**Selection of crystals of four elements by mean nearest-neighbour distance**

To find which of 10 crystals of four elements came to a mean nearest-neighbour distance of 2.18 Å, within 0.02 Å, candidates were calculated singly in VASP with PBE. For all candidates, the mean atomic mass was known beforehand:

| candidate | structure | mean atomic mass (u) |
|---|---|---|
| Ta2V2CN3 | P3m1 | 64.7 |
| HfTaMoC3 | C2/c | 81.9 |
| Zn2Pb2TeS3 | P3m1 | 96.1 |
| Si4GeSn2C | Pm | 54.3 |
| HfTi2PbO6 | R32 | 57.7 |
| CaHgGeSe3 | P-6 | 91.7 |
| KLaNb2Se6 | P4/mmm | 83.8 |
| HfTa4NbC6 | Cmmm | 88.9 |
| NaPb2BiO6 | P4mm | 74.2 |
| HfCrWC3 | P3m1 | 75.1 |

Earlier results for crystals of four elements showed that those with a higher mean atomic mass mostly had a larger mean nearest-neighbour distance, and this guided the choice of candidates.

The first candidate was Zn2Pb2TeS3, whose mean nearest-neighbour distance came out as 2.61 Å. Since the value exceeded the target, the next candidate was NaPb2BiO6, with a lower mean atomic mass of 74.2 u. Its result was 2.17 Å. This crystal matched the target of 2.18 Å, and the search was ended after two runs.